### Biaxial strain in the (0001) plane needed to reach a target strain normal to the plane in Ti (hcp)

The task is to find the biaxial strain in the (0001) plane at which Ti (hcp) has a strain normal to the plane of -0.640 %, to within 0.100 %. The calculations use r2SCAN in the unnamed plane-wave code. The runs were limited to -1.6, -0.8, +0.8 and +1.6 %, and any answer has to be chosen from among these settings.

Run one is made at -1.6 %. It gives 1.220 %. The value so far is too high. Since a crystal that is stretched in a plane usually gets thinner across it, the next setting to try is -0.8 %, which gives 0.600 %. From the last two runs, a linear estimate places the target at roughly +0.80 %. The next run is at +0.8 %, the closest available setting, and yields -0.608 %. The value is within the tolerance, which completes the search after three runs.